Tuning the density of SnPb6Se7 (I4/mmm) by strain along [001] under uniaxial stress

The aim here is to find the strain along [001] under uniaxial stress at which SnPb6Se7 (I4/mmm) has a density of 7.517 g/cm³, to within 0.010 g/cm³. The runs were done with PBE in the unnamed code. Calculations are available only at the following settings: -2, -1, 0, +1 and +2 %.

The search begins at 0 %, which gives 7.634 g/cm³.

The value so far is too high. Since stretching a crystal usually lowers its density, the next setting to try is +1 %, which gives 7.573 g/cm³.

A straight-line estimate through the last two runs lands at about +1.9 %. Since +2 % is the nearest available setting, that was run next, giving 7.513 g/cm³.

This is within the tolerance of the target, so the search stops here after three runs.

All runs mentioned so far are collected in the following table, in the order they were carried out.

| strain (%) | density (g/cm³) |
|---|---|
| 0 | 7.634 |
| 1 | 7.573 |
| 2 | 7.513 |